The question here is at which pressure the density of CaZrAg2Pb2 (P-62m) reaches 9.13 g/cm³, within 0.03 g/cm³. I answer it with calculations using PET-MAD-S 1.6 in UPET. For reference, the settings that can be run are 0, 2, 4 and 6 GPa. Values in between cannot be computed directly.

The run at 0 GPa comes out at 8.90 g/cm³. So far the result is too low. It is known that pressure raises the density. That points to 4 GPa as the next setting, and it gives 9.36 g/cm³. The straight line through the two latest points crosses the target at roughly 2.0 GPa. At 2 GPa, the nearest setting, the value is 9.15 g/cm³. This lies within the tolerance of the target, so the search ends here.